**Biaxial strain in the (001) plane as a means of setting the volume per atom of AlGaSbAs (Pmm2)**

For AlGaSbAs (Pmm2), the question is which biaxial strain in the (001) plane brings the volume per atom to 26.526 Å³, within 0.050 Å³. This is answered by calculations with PBE in GPAW 26.7.0. Runs are limited to -3, -2, -1 and 0 %, and no intermediate settings are available.

The initial calculation at 0 % yields 26.796 Å³. Physically, stretching a crystal usually gives it more volume. As the value so far is too high, the next run was made with -2 %, which yields 26.195 Å³. A straight line through the last two runs reaches the target at about -0.9 %. The nearest available setting is -1 %, which gives 26.499 Å³. The result is within the tolerance of the target value, so no further runs are needed.

All runs mentioned in this section appear in the table that follows, arranged in the order of their execution.

<table>
<tr><th>strain (%)</th><th>volume per atom (Å³)</th></tr>
<tr><td>0</td><td>26.796</td></tr>
<tr><td>-2</td><td>26.195</td></tr>
<tr><td>-1</td><td>26.499</td></tr>
</table>